Thickness of a film with (001) faces required for a target mean nearest-neighbour distance in RuSi (P2_13)

The target is a mean nearest-neighbour distance of 2.391 Å for RuSi (P2_13), within 0.001 Å, and the setting to be found is the thickness of a film with (001) faces. All runs use r2SCAN+D3(BJ)-ATM in the unnamed plane-wave code. Only the settings 7.1, 11.8, 16.6 and 21.3 Å can be used for the calculations.

The search begins at 16.6 Å. The result is 2.383 Å.

Since the result is too low and the direction is not known from a single run, we try 11.8 Å. This gives 2.391 Å.

That is within the accepted range of the target, so the search finishes here.